Which of 17 films with (11-20) faces has an electron affinity of 3.93 eV, within 0.06 eV? The electron affinity is calculated with r2SCAN in VASP, one candidate at a time. The crystal structures had been relaxed with PBEsol before these calculations. Earlier calculations provide the band gap for every candidate, as listed in the table.

```
candidate          crystal structure                    film  band gap (eV)
InAlN2(11-20)                      –  7 Å, Al at the surface          1.548
VAlC2(11-20)                     R3m                   9.8 Å          0.894
AlBSbAs(11-20)                   R3m                   3.8 Å          1.535
Ge4SnTe4S(11-20)                 R3m                   6.3 Å          0.538
Mg3TeSeS(11-20)                 P3m1                  10.6 Å          2.753
ScInS2(11-20)                      –   7 Å, S at the surface          1.112
NaBiS2(11-20)                   R-3m                  16.1 Å          1.857
GaInSbP(11-20)                  P3m1                   6.3 Å          0.431
AlAs(11-20)                 wurtzite                  12.0 Å          1.918
La2MgHfSO5(11-20)                  –  11 Å, S at the surface          3.521
GaInSbAs(11-20)                 P3m1                   6.4 Å          0.551
AlBiO3(11-20)                    R3c                   5.4 Å          2.802
Hg2SeS(11-20)                   P3m1                   8.5 Å          1.150
CdHgTeS(11-20)                   R3m                   8.7 Å          1.211
MoSi3C4(11-20)                  P3m1                   6.2 Å          0.195
In3SbPN(11-20)                  P3m1                   6.1 Å          0.288
Al4SbAs2P(11-20)                 R3m                  10.2 Å          0.668
```

Since earlier results for films with (11-20) faces show that those with a larger band gap mostly have a smaller electron affinity, the band gap of each candidate offered a guide to where its electron affinity would lie.

Starting with GaInSbP(11-20), the calculation gives 4.64 eV. This is too high, so a crystal with a larger band gap is next: CdHgTeS(11-20), whose band gap is 1.211 eV. It gives 4.37 eV. According to a straight line through the last two results, a band gap of about 2.482 eV should meet the target. The closest of the remaining crystals is Mg3TeSeS(11-20), with 2.753 eV, which gives 3.07 eV. A straight line through the last two results puts the target at a band gap of about 1.733 eV. Of the candidates left, NaBiS2(11-20) comes nearest (1.857 eV), and it gives 3.10 eV. With the value too low, a candidate with a smaller band gap follows. AlBSbAs(11-20), whose band gap is 1.535 eV, gives 3.97 eV. With this, the search has found the crystal it was looking for after five runs.